At which biaxial strain in the (0001) plane does the volume per atom of Ga2PN (P3m1) reach 16.874 Å³, within 0.080 Å³? I answer this with PBE calculations in Quantum ESPRESSO. I can give results for -3, -1.5, 0, +1.5 and +3 % only, since these are the settings at which runs are possible.

I start at -3 %, which gives 15.402 Å³. So far the result is too low, and stretching a crystal usually gives it more volume. I therefore tried -1.5 % next and got 15.764 Å³. A linear estimate gives about +3.1 %. The nearest setting to that is +3 %, where the result is 16.902 Å³. This result is within the tolerance, which ends the search after three runs.

Here is the complete set of runs, in the sequence in which I performed them.

```
strain (%)  volume per atom (Å³)
-3                        15.402
-1.5                      15.764
3                         16.902
```